Search over biaxial strain in the (001) plane for a specified minimum direct gap of Li2SiO3 (Cmc2_1)

Using PBEsol in VASP 6.6.1, runs on Li2SiO3 (Cmc2_1) are made at several values of biaxial strain in the (001) plane until the minimum direct gap comes to 5.51 eV, within 0.01 eV. Calculations could be carried out only at the following settings: -3.6, -2.4, -1.2 and 0 %.

Starting at 0 %, the calculation yielded 5.46 eV. Because the first run was made at the extreme setting and its result was too low, the search can proceed in one direction only. The run at -2.4 % followed and gave 5.55 eV. A straight line through the last two runs reaches the target at about -1.3 %. The nearest available setting, -1.2 %, gave 5.51 eV. The result agrees with the target of 5.51 eV within the tolerance, so no further runs are needed. The search took three runs.